## Screening crystals of two elements for a crystal with a given shear modulus

Among 16 crystals of two elements, we look for a shear modulus of 68 GPa, within 4 GPa, by computing one candidate at a time with PBEsol in the unnamed code. For each candidate, the volume per atom is known from earlier calculations, as the following table shows.

```
candidate	structure	volume per atom (Å³)
LaLu	WC type	31.1
Ge3Sn	Fmm2	27.1
W2N	P-31m	12.1
CuAg	Pmmn	14.2
In3Te4	Fd-3m	33.6
RuSi	P2_13	12.9
PdSi	NiAs type	15.4
Ta3Mo	P4/mmm	17.0
HgS	wurtzite	25.4
Ni2Cu7	P-31m	11.0
MoAs	NiAs type	15.8
LiAu8	I4/mmm	16.5
Cu2Ir	I4/mmm	12.4
ThOs2	cubic Laves	18.6
Ti3Mo2	R-3m	15.7
Ag3Au	Cu3Au type	16.7
```

The choice of candidates follows a trend seen in earlier results for crystals of two elements. In these, a larger volume per atom usually comes with a lower shear modulus.

The search begins with CuAg, which yields 35 GPa. The result lies below the target, which points to Ni2Cu7 with its smaller volume per atom of 11.0 Å³. It yields 69 GPa. The crystal thus meets the target of 68 GPa, and no further candidate is needed.